Which of 10 films with (110) faces has an electron affinity of 4.999 eV, within 0.100 eV? The electron affinity is calculated with WC in PySCF, one candidate at a time. Structural relaxation had been carried out earlier with PBEsol, not with the method of these calculations. Values of band gap from prior calculations are available for all candidates:

```json
[
  {"candidate": "Hg3SeS2(110)", "crystal structure": "–", "film": "12 Å, Se at the surface", "band gap (eV)": 0.4},
  {"candidate": "CsCl(110)", "crystal structure": "CsCl type", "film": "11.5 Å", "band gap (eV)": 4.6},
  {"candidate": "SiGe(110)", "crystal structure": "zinc blende", "film": "5.9 Å, H-capped", "band gap (eV)": 1.5},
  {"candidate": "HgS(110)", "crystal structure": "–", "film": "12 Å, S at the surface", "band gap (eV)": 0.5},
  {"candidate": "Cu5I2Cl3(110)", "crystal structure": "–", "film": "9 Å, I at the surface", "band gap (eV)": 0.8},
  {"candidate": "CsKSe(110)", "crystal structure": "half-Heusler", "film": "8.5 Å", "band gap (eV)": 1.6},
  {"candidate": "CuCl(110)", "crystal structure": "–", "film": "9 Å, Cl at the surface", "band gap (eV)": 1.1},
  {"candidate": "Pb5TeSe4(110)", "crystal structure": "C2/m", "film": "8.2 Å", "band gap (eV)": 0.9},
  {"candidate": "AlCuTe2(110)", "crystal structure": "I-42d", "film": "8.5 Å", "band gap (eV)": 0.8},
  {"candidate": "Rb2IBr(110)", "crystal structure": "P4/mmm", "film": "17.7 Å", "band gap (eV)": 4.0}
]
```

Earlier results for films with (110) faces show that those with a larger band gap mostly have a smaller electron affinity. This guides the choice of candidates. First, CsKSe(110) is calculated, giving 1.656 eV. As the value is below the target, Hg3SeS2(110) is tried next, having a smaller band gap (0.4 eV). It yields 4.909 eV. This crystal is the one sought, and the search ends here.